At which pressure does NaLaHf2O6 (P4/mmm) attain a volume per atom of 12.938 Å³, within a tolerance of 0.030 Å³? Calculations with PBEsol in Quantum ESPRESSO are used to answer this. The set of admissible settings is restricted to 0, 3, 6 and 9 GPa.

The first run, at 0 GPa, gives 13.533 Å³. The present value is too high. As pressure lowers the volume per atom, the appropriate next setting is 6 GPa. The calculation at this setting gives 13.108 Å³.

A linear estimate based on the last two results places the target near 8.4 GPa. The run is made at the closest available setting, 9 GPa, and yields 12.920 Å³. The result matches the target within the tolerance, and the workflow stops after three runs.